We calculate the density of VMoN2 (P-3m1) with CHGNet 0.3.0 in the chgnet package at several values of the biaxial strain in the (0001) plane, and stop when it reaches 7.685 g/cm³ within 0.020 g/cm³. We restrict the search to -3, -1.5, 0, +1.5 and +3 %, since the setup allows runs at these settings only.

At 0 %, the first calculation yields 7.729 g/cm³.

The last run leaves the value too high. It is known that stretching a crystal usually lowers its density. Accordingly, the next run takes +1.5 %, giving 7.638 g/cm³. No setting meets the tolerance. The neighbouring settings 0 % and +1.5 % bracket 7.685 g/cm³, and 0 % comes closest with 7.729 g/cm³. Interpolating linearly between them puts the target at about +0.7 %.